Among 12 crystals that contain tin, a crystal is sought whose effective hole mass is 0.520 mₑ, within 0.060 mₑ. Each candidate is calculated in turn with rVV10, using the unnamed code.

For each candidate, previous calculations provide the minimum direct gap, as shown below.

| candidate | structure | minimum direct gap (eV) |
|---|---|---|
| SnHCl2 | P2_1/c | 2.79 |
| SnPS3 | Pc | 1.99 |
| Pt2Sn2Se5S3 | Pm | 0.93 |
| GeSnPb2F8 | P4mm | 3.43 |
| Ge6Sn2Te3Se5 | Pm | 0.59 |
| Ge7SnO8 | Cm | 1.51 |
| GeSnO2 | P4mm | 2.10 |
| SnPbBr4 | P4/nmm | 1.57 |
| Sn2S3 | Pnma | 0.56 |
| CdSn5O6 | Pm | 1.39 |
| Hf3SnS8 | P-3m1 | 1.61 |
| GeSnSb4S8 | C2/m | 0.39 |

The choice is guided by earlier results for crystals that contain tin: in these, a larger minimum direct gap mostly accompanies a larger effective hole mass. The calculation for GeSnO2, the first candidate, gives an effective hole mass of 1.121 mₑ. Since the result is too high, Ge7SnO8 is chosen next for its smaller minimum direct gap of 1.51 eV. The result is 0.553 mₑ. This lies within the tolerance of the target, and the crystal is the one looked for. The search ends after two runs.